Screening crystals of two elements by band gap

The aim is to find, among 11 crystals of two elements, one with a band gap of 0.32 eV, within 0.08 eV. Candidates are calculated one by one with WC in Elk 10.4.9. Atomic positions and cells were first relaxed with HSE06.

Each candidate's mean atomic mass, known beforehand, is given below.

| candidate | structure | mean atomic mass (u) |
|---|---|---|
| WO3 | ReO3 type | 57.96 |
| ZnO | rock salt | 40.69 |
| PbTe | NiAs type | 167.40 |
| BaO | rock salt | 76.66 |
| SiGe | zinc blende | 50.36 |
| SnS2 | I-42d | 60.94 |
| MgO | rock salt | 20.15 |
| SnO2 | fluorite | 50.24 |
| Nb2O5 | C2/m | 37.97 |
| ZnTe | P6_422 | 96.49 |
| CdS | wurtzite | 72.23 |

Earlier results for crystals of two elements suggest that a higher mean atomic mass usually comes with a smaller band gap. The search uses this.

PbTe comes first. Its band gap is 0.00 eV. Too low. Next comes BaO, with a lower mean atomic mass of 76.66 u. Result: 1.92 eV. The last result is too high. A higher mean atomic mass points to ZnTe (96.49 u), which gives 0.28 eV. That matches 0.32 eV within the tolerance. The search stops after three runs.